# Screening crystals that contain zinc for a target effective hole mass

This brief searches 13 crystals that contain zinc for an effective hole mass of 0.35 mₑ within 0.02 mₑ. Candidates are calculated one by one with PBEsol in VASP 6.6.1. Earlier calculations give the following band gap for each candidate.

```
candidate     structure  band gap (eV)
Zn2BeS3            P3m1          2.746
Zn6Te3Se2S         P31m          0.397
ZnCd4Te4Se          R3m          0.388
Zn3HgTe4             Cm          0.572
MgZn5O6              R3          1.089
La2ZrZnO6           R-3          3.776
MgZn2Cd3O6           Cm          0.437
ZnCdSe4          P2_1/c          0.589
Zn3Te2S          Cmc2_1          1.487
ZnHgS2            P-4m2          0.481
Zn3HgSe4          P-4m2          0.448
Zn4Be2Te3Se3         Cm          1.341
MgZn2O3              R3          1.425
```

Earlier results suggest that, within crystals that contain zinc, the effective hole mass is mostly larger where the band gap is larger. This informs the next choice.

The first candidate is MgZn5O6, with an effective hole mass of 0.57 mₑ.

That is too high. The next candidate has a smaller band gap: ZnCd4Te4Se (0.388 eV), which gives 0.14 mₑ.

By a linear estimate, the target corresponds to a band gap of about 0.730 eV. Of the remaining candidates, ZnCdSe4 is closest at 0.589 eV. Its result is 0.36 mₑ.

Target met: ZnCdSe4 gives 0.36 mₑ, after three runs in all.